Among 14 crystals that contain titanium, we look for one whose longitudinal speed of sound comes to 4.927 km/s, allowing 0.100 km/s either way. We calculate the longitudinal speed of sound with MACE-MPA-0 in MACE, one crystal at a time. Before we start, it helps to look at the known mean atomic mass of each candidate, listed below.

| candidate | structure | mean atomic mass (u) |
|---|---|---|
| La2TiFeO6 | Amm2 | 48 |
| TiAl4Mo | P2/c | 42 |
| Ti2CuPd | Pmm2 | 66 |
| Na2TiO3 | Immm | 24 |
| TiNbPd14 | Cmmm | 102 |
| ZrTiV2Co4Si4 | Pm | 49 |
| Zr2TiN3 | P-3m1 | 45 |
| HfTiVN3 | I4mm | 53 |
| Ti3Cd2O8 | R-3m | 38 |
| Ti4Co7Si6 | Im-3m | 45 |
| Pr2TiAlO6 | R-3 | 45 |
| TiNbN2 | P4/mmm | 42 |
| TiTaCo5Ru | Pmm2 | 78 |
| NaTi2BiO6 | P4/mmm | 42 |

Earlier calculations on crystals that contain titanium show a trend that guides our choice: crystals of this kind with a higher mean atomic mass mostly have a lower longitudinal speed of sound.

Our first choice is Pr2TiAlO6, and the calculation gives 5.712 km/s. The result is above the target. Moving to a higher mean atomic mass leads to HfTiVN3, whose mean atomic mass is 53 u. The calculation gives 6.957 km/s. Against our expectation, HfTiVN3 lands further from the target. This reminds us that the mean atomic mass is not the whole story. We carry on with the search. To bring the value down, a crystal with a higher mean atomic mass is needed. TiTaCo5Ru, with a mean atomic mass of 78 u, gives 5.661 km/s. Since the value exceeds the target, the next candidate should have a higher mean atomic mass. The calculation for TiNbPd14, whose mean atomic mass is 102 u, gives 4.900 km/s. That is within the tolerance, which means we have found the crystal we wanted.